One by one, 11 crystals of space group P4/mmm can be calculated with SevenNet-0 in SevenNet. The question is which of them has an elastic constant C11 of 64.01 GPa, within 9.00 GPa. Earlier calculations give the volume per atom of each candidate, as listed below.

| candidate | volume per atom (Å³) |
|---|---|
| ZrSnPb2O6 | 14.477 |
| LaTiSO2 | 15.258 |
| Y2ScClO4 | 16.159 |
| Cs2IBr | 47.406 |
| Mn2FeNi9 | 11.200 |
| Zn2TeSe | 21.699 |
| Ca2MgSbN | 20.991 |
| ZrAl2PbO6 | 10.532 |
| TiNbAl2Ru4 | 14.482 |
| TiPbSeO2 | 16.378 |
| CsLaGe2O6 | 12.271 |

Earlier results for crystals of space group P4/mmm show that those with a larger volume per atom mostly have a lower elastic constant C11. This guides the choice of the next candidate.

1. The first candidate is Ca2MgSbN, with an elastic constant C11 of 107.12 GPa.
2. Since the result is too high, the search turns to Zn2TeSe, whose volume per atom is larger at 21.699 Å³. Its result is 99.52 GPa.
3. The result is too high. Aiming lower, we pick a candidate with a larger volume per atom, namely Cs2IBr with 47.406 Å³, and obtain 8.03 GPa.

Zn2TeSe gave the closest result, 99.52 GPa, but it does not settle the question. The runs so far and the rule guiding the search suggest that the crystal in question would have a volume per atom from 21.699 Å³ to 47.406 Å³. No untried candidate falls within those bounds, so the search ends here without a hit.